# Screening crystals of space group P4/m by Young's modulus

Which of 16 crystals of space group P4/m has a Young's modulus of 149.2 GPa, within 4.0 GPa? Each candidate is calculated in turn. The calculations use MACE-MPA-0 in MACE. The table below shows the mean nearest-neighbour distance for each candidate. These values come from earlier calculations.

```
candidate   mean nearest-neighbour distance (Å)
Fe5NiRh4                                 2.5487
Al5CoNi4                                 2.4832
Sr2ZrSnO6                                2.1982
Sr2HfTiO6                                2.1313
HfGe2SnO6                                2.1365
Sr2ZrNbO6                                2.1846
Sr2ZrPbO6                                2.2264
Fe5Rh4Ir                                 2.6094
Sr2HfPbO6                                2.2039
Sc8AlInN10                               2.1946
Li2VBiO6                                 2.0239
Hf4AlNi4Sn                               2.6132
Li2TaNbO6                                2.0722
Y4AlPd4Bi                                2.8630
CaHfB4C4                                 1.7314
VCrNi8                                   2.4851
```

Among crystals of space group P4/m, a larger mean nearest-neighbour distance mostly goes with a lower Young's modulus. Earlier results show this. The choice of candidate follows from it.

The search starts with Li2TaNbO6. The result is 227.9 GPa. Too high. The next pick is Al5CoNi4, whose mean nearest-neighbour distance is larger, at 2.4832 Å. The result is 199.1 GPa. This lies above the target. The search moves to a larger mean nearest-neighbour distance. The candidate is Hf4AlNi4Sn (2.6132 Å), and it gives 150.1 GPa. It matches the target of 149.2 GPa. The search stops after three runs.